Target: a uniaxial stress of 5.0 GPa for Mn2Fe3Ni3Pt4 (Amm2), with a tolerance of 0.6 GPa. The setting to vary is the strain along [001] under uniaxial stress, and the calculations use PBE in VASP. The settings available for the runs are -3, -1.5, +1.5 and +3 %, and no others.

The search opens with a run at +1.5 %, which gives 2.8 GPa. The value so far is too low. Since more stretching needs more tensile stress, we move to +3 %, which gives 5.0 GPa. That result is close enough to the target of 5.0 GPa, and we stop after two runs.